This section seeks the strain along [111] under uniaxial stress that brings the transverse strain of Mn4N (Pm-3m) to 0.5 %, within 0.1 %. The calculations are done with MACE-MPA-0 in MACE. Only the settings -1.6, -0.8, +0.8 and +1.6 % were available for the runs.

A first run is made at -0.8 % and gives 0.2 %. It is known that a crystal that is stretched in one direction usually shrinks across it. With the present value too low, the next run therefore uses -1.6 %, which yields 0.5 %. This is within the tolerance, so the search ends here.